We go through 10 films with (100) faces one at a time, computing the ionisation energy with PBEsol in VASP 6.6.1, until one lands within 0.1 eV of 4.8 eV. Earlier calculations supply the mean nearest-neighbour distance of the candidates. They appear in the following table.

```
candidate,crystal structure,film,mean nearest-neighbour distance (Å)
In5As2P3(100),I-4m2,8.4 Å,2.55
Sr2HfTiO6(100),I4/m,11.2 Å,2.04
Ag3PS4(100),Pmn2_1,3.8 Å,2.16
HfTiO4(100),I-4m2,3.9 Å,1.89
CsRbSe(100),P4/nmm,11.5 Å,3.43
Li2CN2(100),I4/mmm,5.5 Å,1.54
Al5As3P2(100),I-4m2,7.9 Å,2.38
Ga2InSb2P(100),I-4m2,8.5 Å,2.53
Ga5Sb4As(100),I-4,19.0 Å,2.58
ZrTiO4(100),I-4m2,3.9 Å,1.90
```

Within films with (100) faces, earlier results show that a larger mean nearest-neighbour distance mostly means a lower ionisation energy. The search relies on this rule for these crystals only.

Al5As3P2(100) goes first, with an ionisation energy of 5.5 eV. Above target, so a larger mean nearest-neighbour distance is next: Ga5Sb4As(100) (2.58 Å) gives 4.7 eV. This is the crystal we want, and the search ends.